How we picked a crystal by its elastic constant C11 from crystals of space group I4/mmm that contain gallium

We had 8 crystals of space group I4/mmm that contain gallium and wanted one with an elastic constant C11 of 87.82 GPa, give or take 10.00 GPa. Each candidate took its own PET-MAD-S 1.6 calculation in UPET, one after the other. Earlier calculations had already given us the mean nearest-neighbour distance of all the candidates. They are listed here.

| candidate | mean nearest-neighbour distance (Å) |
|---|---|
| Ga2InN3 | 2.08 |
| KNaGa3 | 2.83 |
| GaPb4 | 3.32 |
| V2Ga | 2.58 |
| GaCu2 | 2.54 |
| Sc2GaN3 | 2.14 |
| Sc3GaN4 | 2.19 |
| Na2Ga3 | 2.74 |

Earlier results for crystals of space group I4/mmm that contain gallium showed that those with a larger mean nearest-neighbour distance mostly had a lower elastic constant C11. We used that to guide the choice. The first candidate was GaCu2, and its elastic constant C11 came out as 120.44 GPa. That was too high, so the next crystal had a larger mean nearest-neighbour distance. It was V2Ga, with 2.58 Å, and it gave 185.55 GPa. This time the rule of thumb failed. V2Ga took us further from the target, so the mean nearest-neighbour distance was not all that counted. We kept going. Since the result was above the target, we moved to a larger mean nearest-neighbour distance and took KNaGa3 (2.83 Å), which gave 81.18 GPa. That matched 87.82 GPa, which made this the crystal we had been after.